## Ti2N (I4_1/amd): the biaxial strain in the (001) plane required for a specified mean nearest-neighbour distance

The aim was to find the biaxial strain in the (001) plane at which the mean nearest-neighbour distance of Ti2N (I4_1/amd) reached 2.042 Å within 0.001 Å. This was determined from PET-MAD-S 1.6 calculations in UPET 0.3.1. The grid of settings comprised -0.75, 0, +0.75 and +1.5 % only.

The first run, at 0 %, gave 2.036 Å.

As the first result lay below the target and its dependence on the setting was not yet known, the next run was made at -0.75 %. This gave 2.042 Å. The value was within the tolerance, and the search was complete after two runs.